Pressure required for a target volume per atom in Ti3NbCo12 (Cmmm)

For Ti3NbCo12 (Cmmm), the pressure giving a volume per atom of 10.86 Å³, within 0.02 Å³, was sought. The runs used PBEsol in VASP 6.6.1. Runs were available for 0, 2.5, 5 and 10 GPa, and only for these.

At 2.5 GPa, the starting point, the result was 10.96 Å³.

The result up to this point was too high, and pressure lowers the volume per atom. The search accordingly moved to 5 GPa, where the value was 10.85 Å³. The search ended here, since the result was within the tolerance.